The task: find the thickness of a film with (11-20) faces that gives AlGa2AsP2 (P3m1) an ionisation energy of 5.358 eV, within 0.010 eV. We use PBEsol in VASP 6.6.1. Only the settings 3.9, 5.9, 7.8 and 9.8 Å are available for a run, and the search stays within them.

The first run, at 5.9 Å, gives 5.382 eV. The result lies above the target, and one run leaves the direction open. We therefore calculate at 3.9 Å and find 5.605 eV.

The direction is wrong, so we switch sides and calculate at 9.8 Å. The result is 5.306 eV. The target lies between the results at 5.9 Å and 9.8 Å, so the next run is at 7.8 Å, between them. It gives 5.355 eV. This meets the target of 5.358 eV within the tolerance, after four runs in total.